The question is which of 10 crystals that contain aluminium has a formation energy of −0.77 eV/atom, within 0.03 eV/atom. The formation energy is calculated with PBEsol in VASP 6.6.1, one candidate at a time.

The following table gives, for each candidate, the mean nearest-neighbour distance obtained in earlier calculations.

\begin{tabular}{lrr}
\hline
candidate & structure & mean nearest-neighbour distance (Å) \\
\hline
AlGa2N3 & Imm2 & 1.9092 \\
Al2Ga5InN8 & I-4m2 & 1.9256 \\
Al3B2SbAs4 & Cm & 2.2729 \\
Al5AgAu6 & P3m1 & 2.6649 \\
Al2Ga2InN5 & R3m & 1.9316 \\
CaMgAl4O8 & F-43m & 1.9479 \\
TaAl2CoNi2 & Amm2 & 2.4846 \\
VAl2Fe4W & P4/mmm & 2.4700 \\
Sc2Nb2Al3 & P6/mmm & 2.6793 \\
AlNiCuAg & P4mm & 2.5036 \\
\hline
\end{tabular}

Earlier results for crystals that contain aluminium show that those with a larger mean nearest-neighbour distance mostly have a higher formation energy. The choice of candidate follows this rule.

1. The calculation for Sc2Nb2Al3, taken first, yields −0.39 eV/atom.
2. Since the result is too high, AlNiCuAg is taken next, with its smaller mean nearest-neighbour distance of 2.5036 Å. It gives −0.20 eV/atom.
3. Against expectation from the mean nearest-neighbour distance, the result for AlNiCuAg lies further from the target. Further candidates follow. Since the result lies above the target, the next candidate should have a smaller mean nearest-neighbour distance. The choice is Al3B2SbAs4 (2.2729 Å), giving 0.07 eV/atom.
4. For Al3B2SbAs4, the result departs from the target despite the rule of thumb. The mean nearest-neighbour distance is evidently not the only factor, and the search proceeds. Since the result lies above the target, the next candidate should have a smaller mean nearest-neighbour distance. The choice is Al2Ga2InN5 (1.9316 Å), giving −0.79 eV/atom.

This crystal is therefore the one sought, found after four runs.